# Locating a specified cohesive energy among crystals of two elements

The search covers 10 crystals of two elements. Target: a cohesive energy of 3.5 eV/atom, tolerance 0.2 eV/atom. Each candidate is calculated separately with PBEsol in the unnamed code.

Candidate volumes per atom from earlier calculations are tabulated below.

```
candidate  structure  volume per atom (Å³)
Ta2H            C222                 12.67
Ag2S            Cmcm                 19.39
TiS2           Fd-3m                 18.56
Be5Au          F-43m                  9.33
TiO2          P2_1/c                  9.54
ZrRu       CsCl type                 16.88
WP2           Cmc2_1                 14.47
InSe           P-6m2                 29.36
SiS2            Ibam                 26.13
BaF2            Pnma                 17.46
```

Within crystals of two elements, earlier results link a larger volume per atom to a lower cohesive energy in most cases. The selection relies on this.

Candidate 1: WP2. Result: 6.2 eV/atom. To bring the value down, a crystal with a larger volume per atom is taken: SiS2, at 26.13 Å³. Its result is 4.6 eV/atom. The last value is too high. Moving to a larger volume per atom, the next candidate is InSe, with 29.36 Å³. It gives 3.4 eV/atom. Result accepted: InSe, with 3.4 eV/atom. This meets the target of 3.5 eV/atom after three runs.